# Determination of the biaxial strain in the (001) plane that gives Ba2TiSi2O8 (P4bm) a prescribed mean nearest-neighbour distance

This entry determines the biaxial strain in the (001) plane at which Ba2TiSi2O8 (P4bm) attains a mean nearest-neighbour distance of 1.810 Å, within a tolerance of 0.001 Å. The calculations use r2SCAN and were run in VASP. Only the settings 0, +1.5, +3 and +4.5 % are accessible to calculation.

The search begins at 0 %, where the value obtained is 1.790 Å.
The value obtained so far is too low. Since stretching a crystal usually moves its atoms apart, the next run is made at +3 %, which gives 1.803 Å.
According to a straight line through the last two points, the target lies at about +4.6 %. Of the available settings, +4.5 % is nearest. It yields 1.810 Å.
This result agrees with the target of 1.810 Å within the tolerance, and the search ends after three runs.